Suppose we need Al2O3 (R-3c) with a basal-plane lattice thermal conductivity at 300 K of 62.1 W/(m K), within 1.0 W/(m K). Which pressure achieves this? Calculations with PET-MAD-S 1.6+D3(BJ) in UPET 0.3.1 will tell. Calculations are available only at the following settings: 0, 5, 10, 15 and 20 GPa.

The first run, at 10 GPa, gives 47.4 W/(m K). One run cannot show whether to increase or decrease the setting, and the value is too low. At 20 GPa we obtain 61.6 W/(m K). That value lies close enough to the target of 62.1 W/(m K), and the search stops after two runs.